# How the biaxial strain in the (0001) plane sets the density of TiFeBi2O6 (R-3)

Our target is a density of 8.06 g/cm³ for TiFeBi2O6 (R-3), within 0.03 g/cm³, and the setting to vary is the biaxial strain in the (0001) plane. Each run is an r2SCAN calculation in VASP 6.6.1. Any answer has to come from a short list, since runs are available at -3, -1.5, 0, +1.5 and +3 % and nowhere in between.

The first run, at 0 %, gives 8.24 g/cm³. So far the value is too high. Since stretching a crystal usually lowers its density, the next setting to try is +1.5 %, which gives 8.06 g/cm³. The result is within the tolerance, so the search finishes after two runs.